Question: which of 8 films with (010) faces that contain arsenic has an electron affinity of 3.883 eV, within 0.020 eV? The electron affinity is calculated for one candidate at a time with HSE06 in VASP 6.6.1. Prior to the calculations, each structure was relaxed with PBE.

Below are the candidates with their band gap, obtained in earlier calculations.

```
candidate        crystal structure    film  band gap (eV)
Al2GaAs2P(010)                Imm2  12.0 Å           1.78
AlGa2As2N(010)                Imm2   3.8 Å           1.52
In3AsP2(010)                  Imm2  12.8 Å           1.42
Al4InAs2P3(010)                 Cm   4.0 Å           2.80
GaIn2SbAs2(010)               Imm2  13.1 Å           1.07
GaIn2Sb2As(010)               Imm2   6.7 Å           0.58
Al4SbAsP2(010)                  Cm   4.1 Å           2.68
AlGa2SbAs2(010)                 Cm   4.2 Å           2.24
```

Guided by earlier results for films with (010) faces that contain arsenic, where a larger band gap mostly came with a smaller electron affinity, the search picks candidates accordingly.

Starting with GaIn2Sb2As(010) gives an electron affinity of 4.383 eV.

With the result too high, the search moves to AlGa2As2N(010), whose band gap is 1.52 eV, a larger value. It yields 3.451 eV.

On a linear estimate, the target corresponds to a band gap of about 1.08 eV. Running GaIn2SbAs2(010), the closest remaining candidate at 1.07 eV, gives 3.872 eV.

The crystal meets the requirement, so no further candidates are checked. Total: three runs.